The question is which thickness of a film with (100) faces gives WMoSi4 (C2/m) a density of states near the Fermi level of 0.449 states/eV per atom, to within 0.040 states/eV per atom. I answered it with PBE calculations in VASP. Runs are only available at 3.9, 7.9, 11.8 and 15.7 Å.

The first run, at 15.7 Å, gives 0.313 states/eV per atom. The value from the first run, at the edge of the available settings, is too low. That leaves one direction only, and 11.8 Å gives 0.431 states/eV per atom. This is within the tolerance, and the search is done.